Locating the shear strain between [001] and [110] at which GaSb (zinc blende) reaches a target minimum direct gap

At which shear strain between [001] and [110] does the minimum direct gap of GaSb (zinc blende) reach 0.62 eV, within 0.01 eV? This is answered with TASK calculations in VASP 6.6.1. Structures: relaxed with r2SCAN prior to these calculations. Runs are available only at 0, +1.2, +2.4 and +3.6 %.

At 0 % the result is 0.72 eV.

Run one sat at the edge of the available settings and came out too high. With one side left to search, +2.4 % is next. Result: 0.62 eV.

The target was 0.62 eV. This result is within tolerance, and the search stops here.